For SiSn (wurtzite), we look for the share of Sn replaced by Ge that gives a lattice parameter a of 4.18 Å within 0.02 Å. Each run is a calculation with PBEsol in VASP 6.6.1. The setup permits calculations at 0, 16.7, 50, 83.3 and 100 %, and no other values can be chosen.

We begin at 100 % and obtain 3.90 Å. An extreme setting was tried first. Its result falls short of the target, which leaves settings on one side only. Next: 83.3 %, with 3.95 Å. The last two runs suggest, by a linear estimate, a setting of about 6 %. The closest one available is 0 %, and it yields 4.22 Å. According to a straight line through the last two points, the target lies at roughly 12 %. At 16.7 %, the nearest available setting, the value is 4.17 Å. This agrees with the target of 4.18 Å within the tolerance, which concludes the search after four runs.